Target: an electronic permittivity of 4.76, within 0.10. Candidates: 14 crystals of space group I-4 that contain nitrogen. Method: PBEsol in VASP, one candidate per run.

The table lists the band gap for each candidate, taken from earlier calculations.

```
candidate  band gap (eV)
Mg2SiSnN4           2.10
YAl2InN4            1.79
GaNO4               4.24
MgAl2GeN4           2.98
AlNO4               5.82
Na2SbPN4            2.27
BNO4                6.39
Mg2SiGeN4           3.40
HfSi4GeN8           2.49
MgGa2GeN4           1.96
Ca2SiGeN4           3.66
Al2GaInN4           2.05
Zn2GaPN4            2.45
ScAl2InN4           2.54
```

In earlier results for crystals of space group I-4 that contain nitrogen, those with a larger band gap mostly have a lower electronic permittivity. The choice of candidate follows this trend.

Candidate one is MgGa2GeN4, at 5.58.

Since the result lies above the target, MgAl2GeN4 comes next, with a larger band gap of 2.98 eV. Its value is 4.90.

Linear estimate: a band gap of about 3.19 eV. Nearest remaining candidate: Mg2SiGeN4, at 3.40 eV, giving 4.77.

This is the crystal the search was looking for.